For Ga3InO6 (R3), the strain along [0001] under uniaxial stress is to be found at which the minimum direct gap equals 1.951 eV to within 0.010 eV. The question is answered by calculations with PBE, using the unnamed plane-wave code. No settings other than -1.2, 0, +1.2 and +2.4 % were considered in the calculations.

First, a run at 0 % is performed, giving 2.022 eV. This is too high, and the direction cannot be told from one run, so a second run is made at +1.2 %, giving 1.949 eV. The deviation from the target is within the tolerance. The search was therefore closed. By interpolation between the runs, a value of exactly 1.951 eV corresponds to about +1.17 %.